## Selecting from crystals with the rock-salt structure by minimum direct gap

This section identifies which of 9 crystals with the rock-salt structure has a minimum direct gap of 7.3 eV, within 0.1 eV. We calculated candidates one by one with PBE0@PBE in GPAW. We took the structures from earlier relaxations with r2SCAN.

The table gives the mean atomic mass, known beforehand for all candidates.

```
candidate  mean atomic mass (u)
BaO                          77
CaSe                         60
BaSe                        108
SrSe                         83
BaTe                        132
SrTe                        108
LiI                          67
BaS                          85
MgO                          20
```

Among crystals with the rock-salt structure, a higher mean atomic mass mostly goes with a smaller minimum direct gap, according to earlier results. This trend guided the search.

The first candidate is BaO. Its minimum direct gap is 4.3 eV. The value is too low. The next candidate, MgO, has a lower mean atomic mass of 20 u and gives 7.3 eV. It is therefore the crystal we were looking for. The search took two runs.